Screening sheets that contain selenium for a target energy above the bulk

The task is to identify, among 8 sheets that contain selenium, a crystal whose energy above the bulk equals 0.39 J/m² within 0.01 J/m². Calculations are performed with PBE+D3 in SIESTA for one candidate at a time. The starting point is the mean nearest-neighbour distance of the candidates, taken from earlier calculations and given in the following table.

| candidate | form | mean nearest-neighbour distance (Å) |
|---|---|---|
| Sn4Se3S5 | single layer | 2.65 |
| Sb4SeS5 | 3 layers | 2.75 |
| BiSbTe2Se | single layer | 3.01 |
| Sb2TeSeS | 2 layers | 2.90 |
| Bi2Sb2Te3Se3 | single layer | 2.94 |
| LiSbSe2 | 2 layers | 2.72 |
| GaSe | single layer | 2.48 |
| Ga2In2Se3S | 2 layers | 2.56 |

For sheets that contain selenium, earlier results indicate that a larger mean nearest-neighbour distance mostly comes with a higher energy above the bulk, so the next candidate is picked accordingly. The calculation for LiSbSe2, the first candidate, yields 0.60 J/m². Because the last result is too high, we move to Ga2In2Se3S, whose mean nearest-neighbour distance of 2.56 Å is smaller. The calculation yields 0.31 J/m². From the last two results on a straight line, the target lies at about 2.60 Å in mean nearest-neighbour distance. The run on Sn4Se3S5 (2.65 Å) gives 0.37 J/m². With the target set at 0.39 J/m², the computed values and the rule behind the search indicate that the crystal sought should have a mean nearest-neighbour distance somewhere between 2.65 Å and 2.72 Å. None of the untried candidates lies in that range, so the search ends after three runs. The result that came nearest was 0.37 J/m², obtained for Sn4Se3S5.